The question is which of 12 crystals that contain aluminium reaches a minimum direct gap of 0.877 eV, with a tolerance of 0.100 eV. Candidates are calculated individually with PBE+D3 in CP2K. The volume per atom of each candidate is known from earlier calculations and is listed below.

| candidate | structure | volume per atom (Å³) |
|---|---|---|
| La2LuAlO6 | C2/m | 12.865 |
| InAlSb2 | R3m | 32.678 |
| Al4SbAs3 | P3m1 | 24.779 |
| Al3In2Sb4As | Imm2 | 30.668 |
| Al2CuAgS4 | I-4 | 19.467 |
| AlGa4As5 | R3m | 23.295 |
| AlNO4 | P2_1 | 11.182 |
| Al2GaBAs4 | Cm | 21.153 |
| Al5In2As5P2 | R3m | 23.962 |
| AlGa2InS6 | R3 | 19.172 |
| AlBP2 | R3m | 15.917 |
| GaAlP2 | P3m1 | 20.633 |

The candidates are crystals that contain aluminium. For such crystals that contain aluminium, earlier results link a larger volume per atom with a smaller minimum direct gap in most cases. The choice relies on this link.

1. The first calculation, for AlNO4, yields a minimum direct gap of 5.502 eV.
2. The value exceeds the target, so the search moves to a larger volume per atom. Al3In2Sb4As, at 30.668 Å³, gives 0.425 eV.
3. Since the value is below the target, a crystal with a smaller volume per atom is chosen next. This is Al4SbAs3 (24.779 Å³), which gives 0.573 eV.
4. Fitting a straight line to the last two points gives a target volume per atom near 12.683 Å³. La2LuAlO6, with 12.865 Å³, is the nearest candidate left and gives 3.859 eV.
5. Joining the two most recent results by a straight line indicates a volume per atom of about 23.677 Å³. Among those left, Al5In2As5P2 (23.962 Å³) lies nearest and gives 0.848 eV.

The result matches the target of 0.877 eV within the tolerance, so this crystal is the one sought.